The aim is to identify, among 13 crystals of space group R3m, one with a minimum direct gap of 0.9 eV within 0.1 eV. The candidates are calculated one after the other with r2SCAN+rVV10 in VASP. Values of the volume per atom are available from earlier calculations for all candidates and are summarised in the following table.

| candidate | volume per atom (Å³) |
|---|---|
| WTe2 | 25.95 |
| GeSb2Te4 | 31.26 |
| WS2 | 18.06 |
| KNbO3 | 12.87 |
| Zn3GeO4 | 12.06 |
| Sb2TeSeS | 27.93 |
| ScBN2 | 9.99 |
| W4TeS7 | 19.39 |
| CsPbCl3 | 35.68 |
| Al2SbP | 24.59 |
| MoSe2 | 20.70 |
| ScGeSbSe4 | 25.09 |
| WSe2 | 20.72 |

The selection makes use of the observation, from earlier results for crystals of space group R3m, that a larger volume per atom is mostly accompanied by a smaller minimum direct gap. The calculation is first performed for Sb2TeSeS, yielding a minimum direct gap of 0.5 eV. The value is too low. The next candidate is therefore ScGeSbSe4, whose volume per atom is smaller, at 25.09 Å³, and for which 0.3 eV is obtained. The result obtained for ScGeSbSe4 does not follow the expected trend and moves away from the target. Hence the volume per atom is not all that counts, and additional candidates are calculated. Since the value falls short of the target, a candidate with a smaller volume per atom is chosen, namely MoSe2 (20.70 Å³). The calculation yields 1.6 eV. If the last two results are joined by a straight line, the target corresponds to a volume per atom of about 23.06 Å³. Among the remaining crystals, Al2SbP, at 24.59 Å³, lies nearest. It yields 0.8 eV. This crystal meets the target of 0.9 eV within the tolerance and is thus the one that was sought. The search required four runs.